### Matching a specified elastic constant C11 among crystals of three elements

Among 10 crystals of three elements, a crystal with an elastic constant C11 of 424.3 GPa (tolerance 10.0 GPa) is sought. Each candidate is calculated separately with PET-MAD-S 1.6+D3(BJ) in UPET 0.3.1.

Earlier calculations give the following values of volume per atom for the candidates.

```
candidate  structure  volume per atom (Å³)
HfTiS4           I-4                  26.2
ZnGeS3           R3c                  18.0
AlGa4P5          R3m                  20.0
SrV2O6         Fm-3m                  11.5
In2SeS         P-6m2                  27.7
B2PN           P-4m2                   8.5
Mg3Te2Se       I-4m2                  30.5
MgZn3S4         P3m1                  20.0
Al5As3P2       I-4m2                  21.6
AlGa2P3         P3m1                  20.1
```

Selection rule, valid for crystals of three elements: a larger volume per atom mostly indicates a lower elastic constant C11, according to earlier results.

Candidate 1: Mg3Te2Se. Calculated elastic constant C11: 64.2 GPa. To raise the result, ZnGeS3 is chosen, whose volume per atom is smaller (18.0 Å³). Its value is 132.2 GPa. The value is too low. B2PN, with its smaller volume per atom of 8.5 Å³, is calculated next and yields 480.7 GPa. From a linear estimate, the target corresponds to a volume per atom near 10.0 Å³. SrV2O6, with 11.5 Å³, is the nearest remaining choice and gives 425.9 GPa. The result agrees with the target of 424.3 GPa within the tolerance. This crystal is therefore the one sought, found after four runs.